For NaSbTe2 (R-3m), we look for the share of Te replaced by Se at which the lattice parameter c comes to 7.76 Å, within 0.01 Å. Each run is a calculation with PBEsol in VASP 6.6.1. Calculations are available only at the following settings: 0, 25, 50, 75 and 100 %.

We start at 0 % and obtain 7.92 Å. Since the first run already sat at one end of the range of settings and its value was too high, the remaining candidates all lie on one side of it. Of these, 50 % comes next, and it gives 7.72 Å.

The results at 0 % and 50 % enclose the target. We therefore run at 25 %, in between, and get 7.78 Å. The results for 25 % and 50 % enclose the target of 7.76 Å. These two settings are neighbours, so there is nothing in between to try, and neither result lies within the tolerance. The closest result is the one for 25 %, namely 7.78 Å. On a straight line between the two, the target corresponds to roughly 33 %.